We look for the isotropic strain at which the energy above the undeformed crystal of TiAl (P4/mmm) equals 6 meV/atom, allowing a tolerance of 2 meV/atom. The answer comes from calculations with r2SCAN in the unnamed plane-wave code. Keep in mind that runs exist only for -3, -2.5, -2, -1.5, -1 and -0.5 %, so the answer must be one of these settings.

A first calculation at -3 % yields 53 meV/atom. The value so far is too high. Since the energy rises as the crystal is deformed further, the next setting to try is -1.5 %, which gives 13 meV/atom. Since the last step helped but fell short, we move further, to -1 %, where the value is 6 meV/atom. That result is close enough to the target of 6 meV/atom, and no further runs are needed.